The aim was a minimum direct gap of 1.75 eV for ZrIN (R-3m), with a tolerance of 0.01 eV, reached by varying the biaxial strain in the (0001) plane. All runs were done in VASP 6.6.1 at the PBE+D3(BJ) level. Runs were available for -1.5, -1, -0.5 and 0 %, and only for these.

Starting at 0 %, the calculation returned 1.78 eV. With the first run at the end of the range and its value too high, only one direction was left to search. The run at -1 % followed and returned 1.72 eV. Taking a straight line through the previous two runs, the target lay at about -0.50 %. -0.5 % was the nearest setting available and gave 1.75 eV. The search ended here, since the result was within the tolerance.